We want to find the biaxial strain in the (001) plane at which CdHgI4 (P-4m2) has a density of 5.424 g/cm³, to within 0.006 g/cm³, using PBE+D3 in CP2K. The calculations can only be carried out at -2.25, -1.5, -0.75 and 0 %, so the answer has to come from among these settings.

At −2.25 %, the first calculation yields 5.506 g/cm³. Our current value is too high. Physics points the way here: stretching a crystal usually lowers its density. Following that, we moved to −0.75 % and obtained 5.440 g/cm³. The value changed the right way but fell short, so we push on to 0 %, which yields 5.411 g/cm³. No available setting gives a result within the tolerance. The target, 5.424 g/cm³, falls between what −0.75 % and 0 % produce, and these two are neighbours in the range. Of them, 0 % comes closest at 5.411 g/cm³. Interpolating linearly between the two results puts the target at roughly −0.34 %.